This search looks for the share of S replaced by Se at which Na2Cd3S4 (P-43m) has a mean nearest-neighbour distance of 2.5870 Å, within 0.0060 Å. Each run uses PBEsol in VASP 6.6.1. Runs are available only at 0, 25, 50, 75 and 100 %.

Run one is at 75 % and gives 2.6318 Å.

This lies above the target. A single run cannot show the trend, so the next run is at 100 %. The result is 2.7056 Å.

A straight line through the last two runs reaches the target at about 60 %. The nearest available setting is 50 %. It gives 2.6199 Å.

The last two runs, joined by a straight line, point to about 31 %. The next run is at 25 %, the nearest setting. It gives 2.6053 Å.

The direction was right, and the step was too small. At 0 %, further on, the result is 2.5885 Å.

No further runs are needed. The tolerance is met.

The table below lists all runs described above, in the order in which they were made.

| share replaced (%) | mean nearest-neighbour distance (Å) |
|---|---|
| 75 | 2.6318 |
| 100 | 2.7056 |
| 50 | 2.6199 |
| 25 | 2.6053 |
| 0 | 2.5885 |